Dependence of the minimum direct gap of LuYO3 (Pnma) on biaxial strain in the (100) plane

Sought: the biaxial strain in the (100) plane that gives LuYO3 (Pnma) a minimum direct gap of 5.90 eV ± 0.03 eV. Method: HSE06. Program: VASP 6.6.1. Structures: relaxed with r2SCAN prior to the calculations reported here. Calculations are available only at -1.5, 0, +1.5 and +3 %.

The first run, at +3 %, gives 5.66 eV. Run 1 was placed at a boundary setting and returned a value below the target. All remaining candidates lie on one side of it. The next run, at +1.5 %, returned 5.90 eV. This satisfies the tolerance for the target value 5.90 eV, and the search ends after two runs.